### Screening crystals that contain germanium for a target minimum direct gap

Among 11 crystals that contain germanium, we look for one whose minimum direct gap lies within 0.200 eV of 3.393 eV. The calculations use VASP at the r2SCAN level, one candidate at a time. Structural relaxation was carried out separately, using PBEsol, before the properties were calculated.

Each candidate's mean atomic mass has already been determined and is shown in the following table.

\begin{tabular}{lrr}
\hline
candidate & structure & mean atomic mass (u) \\
\hline
ZrSiGe2O8 & C2/m & 32.7 \\
SiGe9 & I-4m2 & 68.2 \\
Ge2SnO6 & C2 & 40.0 \\
SiGe2SnO8 & C2 & 35.0 \\
SiGeSnN4 & Pm & 39.4 \\
ZrHfSiGeO8 & Imm2 & 41.5 \\
Li8GeO6 & R-3 & 14.9 \\
Zn2GeSn2O8 & C2/m & 43.8 \\
SiGe5N8 & R-3m & 35.9 \\
Cu2HgGeS4 & I-42m & 66.1 \\
Zr2SiGeO8 & P3 & 34.3 \\
\hline
\end{tabular}

The choice of candidate is guided by earlier results for crystals that contain germanium: in these, the mean atomic mass and minimum direct gap mostly move in opposite directions, so a higher mean atomic mass points to a smaller minimum direct gap.

For the first candidate, Zn2GeSn2O8, the result is 2.355 eV.

As the value falls short of the target, a crystal with a lower mean atomic mass is chosen next. This is Zr2SiGeO8, at 34.3 u, and the result is 5.217 eV.

A linear estimate from the last two results suggests a mean atomic mass of roughly 40.4 u. The nearest remaining candidate is Ge2SnO6, at 40.0 u, which yields 3.300 eV.

The value is close enough to 3.393 eV, so this is the crystal required.